### Finding the biaxial strain in the (001) plane that gives Co3S4 (Fd-3m) the wanted mean nearest-neighbour distance

We want the biaxial strain in the (001) plane at which Co3S4 (Fd-3m) has a mean nearest-neighbour distance of 2.1653 Å, to within 0.0005 Å. To find it we run MACE-MPA-0 in MACE 0.3.16 at several settings. Calculations can be done at 0, +0.5, +1 and +1.5 %, and at no other setting.

At 0 % the result is 2.1621 Å. Our last value was too low, and since stretching a crystal usually moves its atoms apart, we know where to look next. The run at +0.5 % gives 2.1655 Å. The result lies within the tolerance, and we stop the search at this point.